Here we search among crystals. There are 11 crystals that contain nitrogen to choose from. We want an elastic constant C11 of 323.48 GPa (within 20.00 GPa). Each calculation uses MACE 0.3.16 with MACE-MPA-0 and covers one candidate. We already know the formation energy of every candidate from earlier calculations. Here they are.

```json
[
  {"candidate": "Al2Ga3As4N", "structure": "R3m", "formation energy (eV/atom)": -0.26},
  {"candidate": "TaNb4CN4", "structure": "P3m1", "formation energy (eV/atom)": -0.88},
  {"candidate": "TaNb4C2N3", "structure": "P-6m2", "formation energy (eV/atom)": -0.69},
  {"candidate": "TiFe3N", "structure": "Pm-3m", "formation energy (eV/atom)": -0.28},
  {"candidate": "AlB3As2N2", "structure": "P3m1", "formation energy (eV/atom)": -0.21},
  {"candidate": "Zn2AlPN4", "structure": "I-4", "formation energy (eV/atom)": -0.70},
  {"candidate": "Ta2WN3", "structure": "P-6", "formation energy (eV/atom)": -0.71},
  {"candidate": "Ga6Sb2P3N", "structure": "P3m1", "formation energy (eV/atom)": -0.15},
  {"candidate": "HfWCN", "structure": "P3m1", "formation energy (eV/atom)": -0.54},
  {"candidate": "TaNb5N6", "structure": "P-6", "formation energy (eV/atom)": -0.98},
  {"candidate": "Zr3C2N", "structure": "P-3m1", "formation energy (eV/atom)": -1.21}
]
```

We can use a trend seen in crystals that contain nitrogen. Those with a higher formation energy mostly have a lower elastic constant C11. First up: Zr3C2N. We get an elastic constant C11 of 508.36 GPa. Above the target, so the next candidate should have a higher formation energy. TaNb4CN4, at -0.88 eV/atom, gives 581.50 GPa. The value for TaNb4CN4 went the wrong way. A rule of thumb is only a tendency. Clearly the formation energy is not the whole story. We keep searching. Since the value exceeds the target, the next candidate should have a higher formation energy. This is TiFe3N, at -0.28 eV/atom, which yields 311.41 GPa. So this is the crystal that matches the target of 323.48 GPa. The search ends.